We look for the strain along [0001] under uniaxial stress at which the elastic constant C33 of GaBSbP (P3m1) reaches 269.07 GPa within 2.00 GPa, and answer this with PBEsol calculations in Quantum ESPRESSO. Calculations are possible at -4.5, -3, -1.5 and 0 % and at no intermediate or further settings.

The search begins at 0 %, where the result is 236.81 GPa.
A first result below the target at the outermost setting leaves only one direction open. The search therefore turns to -3 % and finds 269.84 GPa.
The result meets the target within the tolerance, and the search stops after two runs.